Using PET-MAD-S 1.6 in UPET, I calculate the bulk modulus of 9 crystals that contain lead one by one until one comes to 49.06 GPa, within 2.00 GPa. The table below lists the mean nearest-neighbour distance of each candidate, taken from earlier calculations.

```
candidate                  mean nearest-neighbour distance (Å)
PtPb2 (fluorite)                                         2.931
GeSnPb2 (P3m1)                                           2.798
MoGePbO6 (P312)                                          1.974
GeSn2Pb (Pmm2)                                           2.756
Cs2CdPbBr6 (Fm-3m)                                       3.042
LiPbH3 (cubic perovskite)                                2.032
SnPb3Se4 (Pm-3m)                                         3.075
VInPb2O6 (Amm2)                                          1.962
Cs2SnPbCl6 (P4/mmm)                                      3.028
```

Among crystals that contain lead, earlier results show that a larger mean nearest-neighbour distance mostly comes with a lower bulk modulus. So I use the mean nearest-neighbour distance to decide which candidate to try. The first candidate is GeSnPb2, and its bulk modulus comes out as 39.83 GPa. Too low. The next candidate should have a smaller mean nearest-neighbour distance, so I pick GeSn2Pb (2.756 Å), which gives 41.61 GPa. The result is below the target. I therefore choose LiPbH3, with a smaller mean nearest-neighbour distance of 2.032 Å, and get 47.73 GPa. That fits 49.06 GPa within the tolerance, and the search ends after three runs.